Which of these 9 films with (10-10) faces has a surface energy of 0.76 J/m²? We accept anything within 0.06 J/m² and check candidates one by one with PBEsol calculations in GPAW.

Each candidate's mean nearest-neighbour distance is already known from earlier calculations, and the table collects them:

<table>
<tr><th>candidate</th><th>crystal structure</th><th>film</th><th>mean nearest-neighbour distance (Å)</th></tr>
<tr><td>GeSn(10-10)</td><td>NiAs type</td><td>10.0 Å</td><td>2.79</td></tr>
<tr><td>FePd(10-10)</td><td>NiAs type</td><td>6.9 Å</td><td>2.56</td></tr>
<tr><td>WMoGe2(10-10)</td><td>P-3m1</td><td>5.4 Å</td><td>2.59</td></tr>
<tr><td>YGaPt(10-10)</td><td>P-62m</td><td>6.3 Å</td><td>2.68</td></tr>
<tr><td>Cu(10-10)</td><td>hcp</td><td>8.7 Å</td><td>2.49</td></tr>
<tr><td>AlGa(10-10)</td><td>R-3m</td><td>6.7 Å</td><td>2.80</td></tr>
<tr><td>GeTe(10-10)</td><td>NiAs type</td><td>11.0 Å</td><td>2.87</td></tr>
<tr><td>CsICl2(10-10)</td><td>R-3m</td><td>3.6 Å</td><td>2.73</td></tr>
<tr><td>Zr2HfN3(10-10)</td><td>P-3m1</td><td>11.1 Å</td><td>2.16</td></tr>
</table>

To choose the next candidate, we lean on earlier results for films with (10-10) faces, which show that those with a larger mean nearest-neighbour distance mostly have a lower surface energy. The first candidate is FePd(10-10), which gives 1.84 J/m². The result exceeds the target. The next choice, AlGa(10-10), has a larger mean nearest-neighbour distance of 2.80 Å and gives 0.76 J/m². This result is close enough to 0.76 J/m², which makes it the crystal we were after.